**Selecting from crystals that contain germanium by density**

We have 11 crystals that contain germanium and want one with a density of 14.139 g/cm³, allowing 0.400 g/cm³. Calculations with r2SCAN+SOC in the unnamed plane-wave code are made for one candidate at a time.

Before any calculation, we already know the mean atomic mass of each candidate, as listed below.

```
candidate	mean atomic mass (u)
GeC (P6_3mc)	42.3
HgGeTeS (P4/mmm)	108.2
BaAg2Ge2 (I4/mmm)	99.7
IrGe (Pnma)	132.4
Au2Ge (I4_1/amd)	155.5
PtGeTeSe (P4/mmm)	118.6
Cd2SiGeAs2P2 (C2)	67.2
Ir3Ge (I4/mcm)	162.3
GeC (wurtzite)	42.3
VMoGe4 (Cmme)	72.9
TaWGe (P4/nmm)	145.8
```

A useful guide comes from earlier results for crystals that contain germanium. Those with a higher mean atomic mass mostly have a higher density, so we pick candidates with this in mind. Our first candidate, TaWGe, has a density of 14.803 g/cm³. Since we are above the target, we choose a crystal with a lower mean atomic mass. IrGe, at 132.4 u, gives 14.064 g/cm³. This crystal meets the requirement, which completes the search.